Crystals of space group I4/m: selection of a candidate by Debye temperature

This search examines 10 crystals of space group I4/m for a Debye temperature of 433.15 K, with a tolerance of 8.00 K. Each candidate is calculated individually with r2SCAN, using the unnamed plane-wave code.

Known values of the mean atomic mass are listed for each candidate in the table below.

```
candidate  mean atomic mass (u)
Au4W                     194.34
Ba2AgSbO6                 60.03
TaPt4                    192.25
CrPd4                     95.54
YSc4N5                    33.88
Ti5Se4                    61.69
Sn4S5                     70.57
CrPt4                    166.46
Hf5Se4                   134.26
Cu4W                      87.60
```

Earlier results for crystals of space group I4/m show that those with a higher mean atomic mass mostly have a lower Debye temperature. This guides the choice of candidates.

1. YSc4N5 is calculated first. Its Debye temperature is 823.71 K.
2. Since the result is too high, the search moves to a higher mean atomic mass. The candidate Hf5Se4, whose mean atomic mass is 134.26 u, gives 263.01 K.
3. A linear estimate from the two latest results gives a mean atomic mass of approximately 103.80 u. Of the candidates not yet calculated, CrPd4 lies nearest at 95.54 u, and it yields 282.31 K.
4. As the result falls short of the target, the next candidate should have a lower mean atomic mass. Ba2AgSbO6, at 60.03 u, is chosen and yields 343.86 K.

The screening stops here without a result. Taken together, the computed values and the selection rule indicate a mean atomic mass between 33.88 u and 60.03 u for the wanted crystal, and none of the candidates still untried lies in that range. The value closest to the target of 433.15 K was 343.86 K, obtained for Ba2AgSbO6.